Search for the biaxial strain in the (0001) plane that brings the volume per atom of AlGaSbAs (R3m) to 27.84 Å³, within 0.05 Å³. The values are calculated with PBE in CP2K 2026.2. The calculations can be done at -0.8, 0, +0.8 and +1.6 % and at no other setting.

The search begins at 0 %, with a result of 27.18 Å³. Because stretching a crystal usually gives it more volume and the current value is too low, the next setting to try is +1.6 %. This yields 27.84 Å³. At +1.6 %, 27.84 Å³. The target of 27.84 Å³ is reached.